**MnFeSe2 (P-3m1): reaching a target Fermi velocity by varying the strain along [0001] under uniaxial stress**

Here I looked for the strain along [0001] under uniaxial stress that gives MnFeSe2 (P-3m1) a Fermi velocity of 3.084 ×10⁵ m/s, allowing a deviation of 0.020 ×10⁵ m/s. All runs used PBE in GPAW 26.7.0. One thing to be aware of is that the setting cannot be varied freely. Runs are possible at -2.4, -1.6, -0.8 and 0 % and at no other values.

Starting at 0 %, the value is 2.809 ×10⁵ m/s.

Starting at an extreme setting has a useful consequence here: the value was too low, so every remaining candidate lies on the same side. The next run used −0.8 % and returned 2.915 ×10⁵ m/s.

A straight line through the last two runs reaches the target at about −2.08 %. The nearest setting available is −2.4 %, which gives 3.119 ×10⁵ m/s.

With the target somewhere between −2.4 % and −0.8 %, the obvious next setting is −1.6 %. The result is 3.020 ×10⁵ m/s.

Neither −2.4 % nor −1.6 % gives a value within the tolerance, although the target of 3.084 ×10⁵ m/s lies between their results and they are adjacent settings. The closest is −2.4 %, with 3.119 ×10⁵ m/s. A linear estimate places the target at about −2.12 %.